For AlGaIn2N4 (I-4), the shear strain between [100] and [001] is sought at which the band gap equals 0.89 eV within 0.01 eV. All runs use PBEsol in Quantum ESPRESSO 7.5. Of all possible settings, only 0, +1.5, +3 and +4.5 % are covered by calculations.

At 0 %, the starting point, the result is 0.92 eV. Too high a value at the very first setting, which lies at one end of the range, leaves settings on one side only. Of these, +3 % is tried next and gives 0.84 eV. On a straight line through the previous two results the target falls at about +1.1 %. Running at +1.5 %, the nearest setting, gives 0.89 eV. That result meets the target of 0.89 eV within the tolerance, so no further runs are needed.